### Solution sheet: strain along [1-100] under uniaxial stress and the minimum direct gap of Mo2SeS3 (P3m1)

For Mo2SeS3 (P3m1), the minimum direct gap should be 1.54 eV, within 0.01 eV. Which strain along [1-100] under uniaxial stress gives this? rSCAN calculations in VASP 6.6.1 are used to find out. Relaxation of the structures was done earlier, with PBE+D3(BJ). The choice of setting is limited to -3, -1.5, 0, +1.5 and +3 %.

The first run is at 0 %. It gives 1.41 eV. The result is too low. To find which way to go, the next run is at +3 %. It gives 1.26 eV.

Draw a straight line through the last two results. It meets the target near -2.6 %. So the next run is at -3 %, which gives 1.54 eV. This meets the target 1.54 eV. No further runs are needed.

The table gives every run from above, in the order of calculation.

```
strain (%)  minimum direct gap (eV)
0                              1.41
3                              1.26
-3                             1.54
```